This section looks for a maximum zone-centre phonon frequency without LO shift of 144.6 cm⁻¹ among 12 crystals that contain tellurium, with a tolerance of 4.0 cm⁻¹. Calculations use LDA in CP2K and are done one by one. The following table gives the mean nearest-neighbour distance of every candidate. The values come from earlier calculations.

```
candidate    structure  mean nearest-neighbour distance (Å)
In2Te3            R-3m                                2.924
ZnGeTe2           R-3m                                2.854
ScGaGeTe4          R3m                                2.781
In2Te5            I4/m                                2.843
SbAsTeSe2          R3m                                2.771
InTe          P6_3/mmc                                2.786
CsLaTe2           R-3m                                3.336
Bi2Sb2Te5Se         Pm                                2.954
Zn4Te3Se          P4mm                                2.608
Cs2HgSnTe4       I-42m                                3.013
Bi2SbTe2S        P-3m1                                3.028
Zn2TeS          P4/mmm                                2.672
```

The choice is guided by earlier results for crystals that contain tellurium. In these, the maximum zone-centre phonon frequency without LO shift is mostly lower where the mean nearest-neighbour distance is larger. A first calculation on ScGaGeTe4 gives 248.5 cm⁻¹. Too high. Next is Bi2SbTe2S, whose mean nearest-neighbour distance is larger at 3.028 Å. The result is 176.8 cm⁻¹. To bring the value down, a crystal with a larger mean nearest-neighbour distance is chosen. This is CsLaTe2 (3.336 Å), which gives 145.5 cm⁻¹. CsLaTe2 satisfies the target with 145.5 cm⁻¹. The search ends after three runs.